We sought, among 10 films with (100) faces that contain germanium, one with a work function of 4.780 eV, within 0.040 eV. The work function was calculated for one candidate at a time, using r2SCAN in VASP. Values of the mean nearest-neighbour distance from earlier calculations are available for all candidates and are collected in the table below.

```
candidate	crystal structure	film	mean nearest-neighbour distance (Å)
LaRhGe3(100)	I4mm	6.6 Å	2.58
Cu3Ge(100)	Pmmn	8.3 Å	2.55
GeSn(100)	C2/m	5.4 Å	2.66
ZrTiSi2Ge2(100)	C2	8.7 Å	2.57
SrPd2Ge2(100)	I4/mmm	6.6 Å	2.62
Cu2GeSe3(100)	Imm2	7.9 Å	2.35
NiPdSiGe(100)	Pmn2_1	6.7 Å	2.32
ZrTiSi3Ge(100)	C2	8.7 Å	2.51
Si3GeC2(100)	I-4m2	4.9 Å	1.95
PtGe(100)	Pnma	11.5 Å	2.48
```

For films with (100) faces that contain germanium, earlier results indicate that the work function is mostly smaller where the mean nearest-neighbour distance is larger. This served as a guide in the search.

Starting with ZrTiSi2Ge2(100), we obtain a work function of 4.041 eV.

Next, Cu2GeSe3(100) was chosen for its smaller mean nearest-neighbour distance of 2.35 Å, since the previous value was too low. It yields 5.115 eV.

Assuming a linear relation between the last two points, the target corresponds to a mean nearest-neighbour distance of roughly 2.42 Å. Among the candidates left, PtGe(100) is closest at 2.48 Å, and it yields 4.933 eV.

Being too high, the value calls for a larger mean nearest-neighbour distance. For Cu3Ge(100), with 2.55 Å, the result is 4.765 eV.

This crystal is therefore the one sought, and the search ended after four runs.